## The lattice parameter c of TiO2 (P2_1/c) as a function of pressure

This brief looks for the pressure at which TiO2 (P2_1/c) has a lattice parameter c of 4.815 Å, to within 0.010 Å. The calculations use PBEsol and are run with the unnamed plane-wave code. For reference, the available settings are 0, 4, 8, 12 and 16 GPa, and no others.

A first run is made at 0 GPa. The result is 5.002 Å. A value that is too high calls for a change of setting, and pressure usually shortens the lattice parameters. The next choice is 4 GPa, with a result of 4.956 Å. A straight line through the last two runs reaches the target at about 16.3 GPa. The nearest available setting is 16 GPa, which gives 4.795 Å. The results at 4 GPa and 16 GPa fall on either side of the target. A run at 12 GPa, in between, gives 4.849 Å. The search stops here with no setting found. The target of 4.815 Å falls between the results for the neighbouring settings 12 GPa and 16 GPa, but both miss the tolerance. The closest result is 4.795 Å, for 16 GPa. Between them, a straight line reaches the target at about 14.5 GPa.